**Search among crystals that contain titanium for a specified value of the formation energy**

Which of 13 crystals that contain titanium has a formation energy of -1.00 eV/atom, to within 0.10 eV/atom, is determined by calculating one candidate after another with PBE in CP2K.

The candidates are listed below together with their mean nearest-neighbour distance, taken from earlier calculations.

```
candidate           structure  mean nearest-neighbour distance (Å)
La2TiMoN4               P-6m2                               2.2750
KTi2BiO6                I-42m                               2.1026
TiMo3                    Cmmm                               2.7158
PbTiO3       cubic perovskite                               2.1542
Ti2VSi5Ge                I4mm                               2.6275
TiRuPb2O6                I4/m                               2.1433
TiNb3Al4Ru8              R-3m                               2.6522
TiTaSi2Ge2               F222                               2.5973
TiCdSbN                  P3m1                               2.1685
Ti2CoCu                    Pm                               2.5598
HfTiMo2Si4                 Pm                               2.5504
BaSr2Ti3O9             P4/mmm                               2.1429
KScTi2O6                 Amm2                               1.9632
```

For crystals that contain titanium, a larger mean nearest-neighbour distance has been found in earlier results to go mostly with a higher formation energy, and the selection was guided accordingly.

The first candidate is TiRuPb2O6, for which a formation energy of -1.63 eV/atom is obtained.

This result is too low, so a crystal with a larger mean nearest-neighbour distance is taken next: La2TiMoN4, with a mean nearest-neighbour distance of 2.2750 Å. It gives -0.97 eV/atom.

As this value lies within the tolerance of the target, the search among the crystals was concluded with this candidate.